The question is which pressure gives Lu2Ge2O5 (P-3m1) a band gap of 0.64 eV, allowing a deviation of 0.01 eV. I answer it with GPAW, at the LDA level. The structures used here had been relaxed beforehand with PBE, not with the method of the calculations themselves. For this question I am restricted to runs at 0, 2, 4 and 8 GPa.

At 0 GPa the result is 0.76 eV. The first run used a setting at one end of the available range, and its result was too high. Only the settings on one side of it are left, so I run 4 GPa next. It gives 0.64 eV. This result lies close enough to 0.64 eV, and the search ends after two runs.